I want to know at what share of Si replaced by Ti the density of SiO2 (P3_121) comes to 2.264 g/cm³, within 0.010 g/cm³, and I determine this from PBE calculations run in VASP 6.6.1. The settings open to me are 0, 33.3, 66.7 and 100 %. Nothing in between can be run.

The first run, at 33.3 %, gives 2.400 g/cm³. This is above the target, but one run alone does not show the trend. The second run, at 66.7 %, gives 2.261 g/cm³. This value is acceptable, and I stopped the search. An interpolation between the runs puts the exact value of 2.264 g/cm³ at about 66.0 %.